## The band gap of GaInO3 (R32) as a function of biaxial strain in the (11-20) plane, with a search for a target value

I look for the biaxial strain in the (11-20) plane at which the band gap of GaInO3 (R32) comes to 1.49 eV, within 0.01 eV, using PBE in Quantum ESPRESSO 7.5. I could only run the calculations at -1.5, -1, -0.5 and 0 %.

My first run is at 0 % and yields 1.41 eV.

The first run uses the setting at one end of the range and gives a value that is too low. Only settings on one side remain, so −0.5 % comes next. It gives 1.44 eV.

A linear estimate from the last two runs puts the target near −1.33 %, so I run at −1.5 %, the closest available setting. It gives 1.49 eV.

It meets the target of 1.49 eV within the tolerance, so I made no further runs.